### Exercise: choosing among crystals of three elements by band gap

Problem: 11 crystals of three elements are candidates for a band gap of 2.75 eV, within 0.10 eV. We calculate them one by one with LAK in VASP. The structures had been relaxed beforehand with a different method, PBE.

For each candidate, the mean atomic mass is given:

```
candidate          mean atomic mass (u)
Ga4BAs5 (R3m)                     66.43
CrNiAs (P-62m)                    61.87
B2SbAs (R3m)                      54.58
Ge2Sb2Te5 (Cm)                   114.09
Al13CdCo2 (Amm2)                  36.32
Li4AgCl5 (I4/mmm)                 31.29
Zn2CdO3 (I-4m2)                   48.53
Hf3SiO8 (Pmm2)                    57.63
Cu6PtIr (P-6m2)                   96.07
Cu5AgSb2 (Amm2)                   83.64
GaInN2 (R3m)                      53.14
```

Earlier results for crystals of three elements show that a higher mean atomic mass mostly goes with a smaller band gap. This guides the choice.

The first candidate is Ga4BAs5, with a band gap of 0.24 eV.

Since the value is too low, Al13CdCo2 follows, its mean atomic mass being lower at 36.32 u. It yields 0.00 eV.

Al13CdCo2 goes the wrong way, contrary to the rule of thumb. So mean atomic mass is not the whole story. We go on. Since the value is too low, Li4AgCl5 follows, its mean atomic mass being lower at 31.29 u. It yields 2.71 eV.

This is the one looked for. It agrees with 2.75 eV within the tolerance.